**Choosing the thickness of a film with (10-10) faces that gives Cu (hcp) its target mean nearest-neighbour distance**

We seek the thickness of a film with (10-10) faces at which Cu (hcp) has a mean nearest-neighbour distance of 2.5221 Å (tolerance 0.0008 Å). The mean nearest-neighbour distance is calculated with SevenNet-l3i5, using SevenNet. The available settings are 6.6, 8.7, 10.9 and 13.1 Å. Runs cannot be performed anywhere else.

Run 1 at 13.1 Å: 2.5247 Å. The first run, at the outermost setting, gave a value that is too high. With that, the search can only move in one direction. Next comes 8.7 Å, with a result of 2.5158 Å. The results at 8.7 Å and 13.1 Å bracket the target. At 10.9 Å, between them, we obtain 2.5226 Å. The result agrees with the target of 2.5221 Å within the tolerance, so no further runs are needed.